## Tuning the mean nearest-neighbour distance of GeSn3O8 (Pmmm) through the biaxial strain in the (010) plane

It is to be determined at which biaxial strain in the (010) plane a mean nearest-neighbour distance of 1.9746 Å ± 0.0005 Å is obtained for GeSn3O8 (Pmmm). Rigid-ion Morse calculations are run in LAMMPS for this. The runs are restricted to -1, -0.5, 0, +0.5 and +1 %.

The first run is made at 0 %, and 1.9721 Å is obtained. It is known that stretching a crystal usually moves its atoms apart. With the current value too low, the search was therefore moved to +0.5 %, which gave 1.9744 Å. The target of 1.9746 Å is reached within the tolerance. No further settings were tried.